To find the pressure at which Al2Ni2CuPt (P-4m2) attains a mean nearest-neighbour distance of 2.36 Å, within 0.01 Å, we performed a series of PBEsol calculations with VASP 6.6.1. Since runs are possible only at 0, 5, 10 and 20 GPa, the answer is restricted to these values.

We began at 0 GPa, where the calculation yields 2.42 Å.

It is known that pressure usually brings the atoms closer together. As the current result was too high, this pointed to 5 GPa as the next setting, and the run there gave 2.38 Å.

The direction of the last step was correct, but its size was insufficient. A run further along, at 10 GPa, gives 2.36 Å.

This is close enough to the target of 2.36 Å to fall within the tolerance, which ended the search.